Runs with PBEsol in VASP determine the strain along [0001] under uniaxial stress at which TiSiC2 (R3m) has a maximum zone-centre phonon frequency without LO shift of 755.69 cm⁻¹, within 2.00 cm⁻¹. Only the settings -1.6, -0.8, 0, +0.8 and +1.6 % are available for this search.

Starting at 0 %, the calculation gives 752.67 cm⁻¹. The value is too low, and a single run gives no direction, so the next run uses +0.8 %. It yields 743.76 cm⁻¹. Reversing direction, the search tries −1.6 %, which yields 769.52 cm⁻¹. Since the results at −1.6 % and 0 % bracket the target, the search continues at −0.8 %, between the two. This gives 761.24 cm⁻¹. No available setting meets the target of 755.69 cm⁻¹. It lies between the results for the neighbouring settings −0.8 % and 0 %, neither of which comes close enough. The nearer one, 0 %, gives 752.67 cm⁻¹, and linear interpolation places the target near −0.28 %.